Which of these 14 crystals that contain sulfur has a maximum zone-centre phonon frequency without LO shift of 221.8 cm⁻¹, within 9.0 cm⁻¹? To find out, we calculate the maximum zone-centre phonon frequency without LO shift candidate by candidate, with LDA in CP2K.

For reference, we list the mean nearest-neighbour distance of each candidate. These values come from earlier calculations.

```
candidate           mean nearest-neighbour distance (Å)
PbSnS2 (R-3m)                                     2.862
Ge2SeS (R-3m)                                     2.685
BiSbTe2S (Pm)                                     2.829
YGaCu2S4 (I-4)                                    2.310
NiS (NiAs type)                                   2.316
Bi2TeSeS (R3m)                                    2.884
ZnHgSeS (P3m1)                                    2.424
GaS (R-3m)                                        2.317
GaInS2 (P-6m2)                                    2.413
Ge2SeS (P4/mmm)                                   2.706
SnPbSeS (R3m)                                     2.894
Cd2Si2Te3S3 (C2/m)                                2.472
TiSiS2 (Pmm2)                                     2.425
Sn2TeS (P4/mmm)                                   3.002
```

Among crystals that contain sulfur, a larger mean nearest-neighbour distance has mostly gone together with a lower maximum zone-centre phonon frequency without LO shift in earlier results. This helps us decide which candidate to try next.

We begin with Cd2Si2Te3S3, which gives 416.8 cm⁻¹. That lies above the target, so we look for a larger mean nearest-neighbour distance. The choice is SnPbSeS, whose mean nearest-neighbour distance is 2.894 Å, and the result is 188.2 cm⁻¹. The last two results give a linear estimate. The target should lie at a mean nearest-neighbour distance of about 2.832 Å. Among those left, BiSbTe2S is closest at 2.829 Å. It yields 226.6 cm⁻¹. This crystal is the one we were looking for, so the search ends here.